The strain along [100] under uniaxial stress at which Cs2TaAgS4 (Fddd) reaches a chosen mean nearest-neighbour distance

The task is to find the strain along [100] under uniaxial stress at which the mean nearest-neighbour distance of Cs2TaAgS4 (Fddd) reaches 2.6323 Å, within 0.0010 Å. We answer it with AM05 calculations in SIESTA. Calculations are available only at -1.5, 0, +1.5 and +3 %, so the answer has to be chosen from among these settings.

We begin at 0 % and obtain 2.6389 Å. The result up to now is too high. It is known that stretching a crystal usually moves its atoms apart, so the setting should be changed in that sense, and we therefore try -1.5 %, obtaining 2.6327 Å. With this result inside the tolerance, the search is finished.